I search 10 crystals that contain aluminium for a formation energy of -0.357 eV/atom, within 0.030 eV/atom. Each candidate gets its own PET-OMAD-S calculation in UPET. We already have the volume per atom for every candidate from earlier calculations. They are:

```
candidate     structure  volume per atom (Å³)
Al2Cu5Ag           R-3m                  12.7
Al4CuPt            R-3m                  16.4
Lu2AlGaB8          Amm2                   9.7
AlGa2As3           Imm2                  22.8
AlPb3        Cu3Au type                  27.6
Al8Sb3As2P3          Pm                  24.0
Al4Sb2AsP          Pmm2                  25.1
Sc3AlN4           P-6m2                  12.4
ScTaAlAs           Pmmn                  18.8
Al3Ga2B3N8           Pm                   8.8
```

Among crystals that contain aluminium, a larger volume per atom mostly goes with a higher formation energy, according to earlier results. That guides which candidate I try.

I start with Al8Sb3As2P3, which gives -0.321 eV/atom.

The value is too high. Next is AlGa2As3, with a smaller volume per atom of 22.8 Å³, and it gives -0.347 eV/atom.

That is within the tolerance, so this is the crystal the search was for.